Progress on adjusting strain along [010] under uniaxial stress to bring the band gap of Ge2TeS (Cm) to a target value

At which strain along [010] under uniaxial stress does Ge2TeS (Cm) reach a band gap of 0.338 eV, within 0.020 eV? We settle this with PBEsol calculations done in GPAW. We can run the calculation at -4.5, -3, -1.5 and 0 %, but not at settings between these values.

The first run, at 0 %, gives 0.430 eV.

The first run already used the setting at the end of the range, and its value came out too high. Only settings on one side remain, so the next run used −1.5 %, which gave 0.335 eV.

The value is within the tolerance, and we stopped the search at this point, after two runs in total.

If we interpolate between the runs, the setting for exactly 0.338 eV comes out near −1.45 %.